### Screening crystals that contain scandium by formation energy

The goal here is to find, among 10 crystals that contain scandium, a crystal with a formation energy of −0.608 eV/atom, within 0.100 eV/atom. Each candidate is calculated separately with PBE in GPAW 26.7.0.

For each candidate we already have the volume per atom from previous calculations:

| candidate | structure | volume per atom (Å³) |
|---|---|---|
| ScAlBi2O6 | P4/mmm | 12.231 |
| ScHF | half-Heusler | 10.957 |
| KScZr2O6 | P4/mmm | 13.665 |
| Li2ScTiRh4 | R-3m | 14.300 |
| Lu2ScTl9 | P-3m1 | 26.252 |
| YSc2InN4 | Cmmm | 12.671 |
| ScAl2BSb4 | P3m1 | 28.239 |
| Sc2GeTe2Se2 | Imm2 | 26.540 |
| Sc2AlInO6 | R3 | 11.379 |
| KScHfSnO6 | Pm | 14.197 |

The choice of candidate is guided by earlier results for crystals that contain scandium, in which a larger volume per atom mostly came with a higher formation energy.

We begin with YSc2InN4. Its formation energy comes out as −1.236 eV/atom.

Too low. The next choice is KScHfSnO6, with a larger volume per atom of 14.197 Å³, and it yields −2.508 eV/atom.

Against the rule of thumb, KScHfSnO6 took us further from the target. The volume per atom is clearly not the only factor, so the search continues. Since the result is below the target, we look for a larger volume per atom. Lu2ScTl9, at 26.252 Å³, gives −0.120 eV/atom.

That is too high. Moving to a smaller volume per atom, we take Li2ScTiRh4, whose volume per atom is 14.300 Å³. Its result is −0.612 eV/atom.

This crystal is the one we were looking for, so the search ends after four runs.